Tuning the formation energy of SiP2O7 (P2_1/c) by share of P replaced by As

The share of P replaced by As is sought at which SiP2O7 (P2_1/c) has a formation energy of -1.61 eV/atom, with a tolerance of 0.04 eV/atom. Calculations with PBEsol in VASP decide the question. The set of permitted settings is restricted to 0, 25, 50, 75 and 100 %.

The first run, at 0 %, gives -2.37 eV/atom.

An extreme setting was used first and gave a value below the target. The search is thus confined to the settings on the opposite side, of which 25 % is taken next. It yields -2.17 eV/atom.

A straight line through the two most recent runs puts the target at roughly 95 %. The next run uses 100 %, the closest possible setting, and yields -1.58 eV/atom.

The result lies within the tolerance, so the search ends here.

A complete record of the runs, in the order carried out, is given below.

| share replaced (%) | formation energy (eV/atom) |
|---|---|
| 0 | -2.37 |
| 25 | -2.17 |
| 100 | -1.58 |